Pressure as a means to set the volume per atom of VHgPb3P4 (P-43m)

PBEsol calculations with the unnamed code locate the pressure giving VHgPb3P4 (P-43m) a volume per atom of 24.3 Å³ (tolerance 0.1 Å³). The accessible settings are restricted to 0, 2, 4, 6 and 8 GPa.

Starting at 0 GPa gives 26.7 Å³. The value is too high. Since pressure lowers the volume per atom, the next setting is 4 GPa, which gives 25.0 Å³.

From a straight line through the last two points, the target lies near 5.6 GPa. The run at 6 GPa, closest to it, yields 24.3 Å³. With this result within tolerance, the search for 24.3 Å³ ends.